We want to find the strain along [100] under uniaxial stress that brings the volume per atom of MnCu2SnS4 (I-42m) to 20.642 Å³, with a tolerance of 0.005 Å³, using MACE-MPA-0 calculations in MACE 0.3.16. In this exercise the calculations can be carried out only at the settings -1.5, -0.75, 0, +0.75 and +1.5 %, so the answer must be chosen from among these values.

At 0 %, the starting point, the result is 20.599 Å³. At this stage the value is too low. It is known that stretching a crystal usually gives it more volume, and so the setting +1.5 % should bring the value closer to the target. The run gives 20.641 Å³. The result is within the tolerance of the target, so we stop here, having made two runs.